The question was which of 13 crystals that contain bromine comes to an elastic constant C33 of 24.1 GPa, within 2.0 GPa. I calculated the elastic constant C33 one candidate at a time with PET-MAD-S 1.6+D3(BJ) in UPET. The table below lists the formation energy of each candidate, taken from earlier calculations.

```
candidate    structure  formation energy (eV/atom)
Ca2BrCl3          P3m1                       -2.72
Zn2PBr            P3m1                       -0.54
Zn3CdBr2Cl6       P3m1                       -1.33
KLaBr4            R-3m                       -2.38
WAsBr           P6_3mc                       -0.18
MgSn2Br6         P-31m                       -1.24
LiBiBr4           R-3m                       -0.98
MgPb2Br6         P-31m                       -1.40
Li5Br2Cl3         R-3m                       -2.05
LiAsBr4           R-3m                       -0.74
LiSbBr4           R-3m                       -0.87
ZnGeBr6             R3                       -0.91
CdPtBr6           R-3m                       -0.76
```

The choice was guided by earlier results for crystals that contain bromine, where those with a higher formation energy mostly also have a higher elastic constant C33. The first candidate was CdPtBr6, with an elastic constant C33 of 47.8 GPa. This was too high, which called for a lower formation energy. I chose MgPb2Br6 at -1.40 eV/atom, and the result was 44.7 GPa. Being too high, the result pointed to a crystal with a lower formation energy. That was KLaBr4, at -2.38 eV/atom, with a result of 24.1 GPa. This is therefore the crystal the search was meant to find, reached after three runs.